Task: among 10 crystals of three elements, find one with a volume per atom of 13.81 Å³ ± 0.80 Å³. Each candidate is calculated separately with r2SCAN in VASP.

Already available for every candidate is its mean atomic mass:

| candidate | structure | mean atomic mass (u) |
|---|---|---|
| Mg3Te2Se | C2/m | 67.85 |
| Ti2TaAl6 | C222 | 48.73 |
| TiVGe4 | F222 | 64.89 |
| Ca4I5Br3 | Cm | 86.21 |
| Cs3P2Br9 | P-3m1 | 84.27 |
| KCO2 | C2/m | 20.78 |
| Nb6AlGa | Pm-3 | 81.77 |
| Ag2SO4 | Fddd | 44.54 |
| Zn2Ga5Ge | P3m1 | 69.00 |
| La2NiO4 | I4/mmm | 57.22 |

Among crystals of three elements, a higher mean atomic mass has mostly gone with a larger volume per atom in earlier results, and the search uses this.

Mg3Te2Se comes first and gives 24.29 Å³.

Since that is too high, Ti2TaAl6, with a lower mean atomic mass of 48.73 u, is next. Result: 16.61 Å³.

A straight line through the last two results gives a target mean atomic mass of about 41.76 u. Ag2SO4, at 44.54 u, is the closest one left and yields 13.64 Å³.

This is the crystal that was looked for. Total: three runs.